**Finding a wanted density among crystals of space group Im-3m**

This section searches 10 crystals of space group Im-3m for a crystal with a density of 6.78 g/cm³, allowing a deviation of 0.30 g/cm³. Calculations with PET-OMat-S in UPET are carried out for one candidate after another. The following table gives the known mean atomic mass of every candidate.

```
candidate    mean atomic mass (u)
Y3Mg4Sc                        51
NaLi7                           9
ScZn3Ag4                       84
Rb3NaMg4F12                    30
Na5Li3                         17
Al3FeCo4                       47
Al7Pd3                         51
Mn7Co                          55
Zn4Cr3Cu                       60
Ga4Fe                          67
```

Earlier results for crystals of space group Im-3m show that those with a higher mean atomic mass mostly have a higher density. This guides the choice of candidates.

1. The first candidate is Rb3NaMg4F12, whose density comes out as 3.68 g/cm³.
2. The value falls short of the target. The next choice is Mn7Co, which has a higher mean atomic mass of 55 u, and the calculation gives 8.04 g/cm³.
3. A straight line through the last two results places the target at a mean atomic mass of about 48 u. Of the remaining candidates, Al3FeCo4 comes nearest, with 47 u, and it gives 6.70 g/cm³.

This crystal meets the target of 6.78 g/cm³ within the tolerance, and the search ends after three runs.